**Finding the share of O replaced by S that gives WMoO4 (Cmmm) the wanted density**

Here the target is a density of 6.6 g/cm³ for WMoO4 (Cmmm), within 0.1 g/cm³, and the quantity we vary is the share of O replaced by S. Calculations are done with r2SCAN in VASP. Keep in mind that calculations are available only at 0, 25, 50, 75 and 100 %, so the answer has to be one of these settings.

A first run at 100 % gives 6.1 g/cm³. A value that is too low at an extreme setting leaves only one direction open. Accordingly, 75 % was examined next, and it gave 6.6 g/cm³. The target is met within the tolerance, and the search is complete.